Here we search for the pressure that gives Si5Ge3 (P-43m) a change in volume per atom of -0.52 %, to within 0.08 %. The calculations are done with PBE+D2, using Quantum ESPRESSO. Before we look for an answer, keep in mind that calculations can only be run at a fixed set of settings, namely 0.5, 1, 1.5 and 2 GPa.

We begin at 2 GPa. This first run gives -2.08 %. A value that is too low at an extreme setting narrows the search a good deal: only the settings on one side are left. Following this, we move on to 1.5 GPa. The calculation gives -1.62 %. A straight line through the last two runs reaches the target at about 0.30 GPa. The nearest setting available is 0.5 GPa, and it gives -0.56 %. This is within the tolerance, so we stop. In total the search needed three runs.